Among 16 crystals that contain gold, one with an effective electron mass of 2.5 mₑ is wanted, to within 0.1 mₑ. The effective electron mass is obtained for each candidate in turn with PBEsol, using GPAW 26.7.0. Values of the band gap for all candidates, obtained in earlier calculations, are collected in the table below.

| candidate | structure | band gap (eV) |
|---|---|---|
| Cu2AuCl3 | Cmc2_1 | 0.317 |
| LiAuH2S2 | Pm | 0.714 |
| CaAu2O4 | I4_1/a | 1.599 |
| K5AuAsP | P6_3mc | 0.481 |
| K4AgAuAs2 | C2/m | 1.034 |
| Cu5AuI6 | P3m1 | 0.766 |
| Au4PF | P-43m | 0.356 |
| Cs2Au2I5Cl | I4mm | 0.404 |
| SrAu2O4 | I4_1/a | 1.523 |
| Rb2Zr2Au2PN3 | Fmm2 | 0.563 |
| LuAuO2 | P6_3/mmc | 2.187 |
| AlAuS2 | I-42d | 0.736 |
| CsAu2Br3 | Cmcm | 1.311 |
| BaAu2O4 | I4_1/a | 1.421 |
| K4AgAuSbAs | Cm | 1.024 |
| Hf2CoAuSn2 | R3m | 0.797 |

For crystals that contain gold, previous results indicate that the band gap and the effective electron mass tend to rise together, a larger band gap mostly accompanying a larger effective electron mass. The next candidate is chosen with this in mind.

For K5AuAsP, the first candidate, the effective electron mass comes out at 0.3 mₑ.

The value is too low. A crystal with a larger band gap is taken next, CaAu2O4 (1.599 eV), and gives 2.5 mₑ.

Being within the tolerance, this crystal satisfies the search, and no further candidates are examined.